One at a time, candidates from 9 crystals that contain tungsten are calculated with PBE+D3(BJ) in VASP 6.6.1 until one shows a formation energy of -0.986 eV/atom, within 0.020 eV/atom.

Previous calculations provide the volume per atom for all candidates.

| candidate | structure | volume per atom (Å³) |
|---|---|---|
| W4Se5S3 | P3m1 | 18.91 |
| VW3Te2Se6 | P3m1 | 20.76 |
| TiW3Se7S | P3m1 | 19.77 |
| VW3Se2S6 | Imm2 | 17.71 |
| W3SnSe7S | P3m1 | 20.63 |
| HfW3Te2Se6 | P3m1 | 21.92 |
| ReWTe3Se | P3m1 | 22.71 |
| TaWTe2Se2 | P-6m2 | 22.47 |
| VWMo2S8 | Pmm2 | 17.01 |

Since earlier results for crystals that contain tungsten mostly pair a larger volume per atom with a higher formation energy, the candidates are chosen accordingly.

For VW3Se2S6, the first candidate, the calculated formation energy is -0.856 eV/atom. Too high a result calls for a smaller volume per atom. The choice falls on VWMo2S8, whose volume per atom is 17.01 Å³, and it gives -0.984 eV/atom. This crystal is therefore the one sought, and the search ends.